For MgHgS2 (R3m), the share of S replaced by Se is sought at which the volume per atom equals 27.5 Å³ to within 0.2 Å³. The volume per atom is calculated with AM05 using SIESTA. No settings other than 0, 16.7, 83.3 and 100 % could be computed in this series.

At 0 %, the result was 24.5 Å³. Because the first run was made at the extreme setting and its result was too low, the search can proceed in one direction only. The run at 16.7 % followed and gave 25.1 Å³. According to a linear estimate based on the last two runs, the target lies at about 83 %. The nearest possible setting is 83.3 %, and it gave 27.5 Å³. This result falls within the accepted tolerance around the target of 27.5 Å³. No further setting was tested.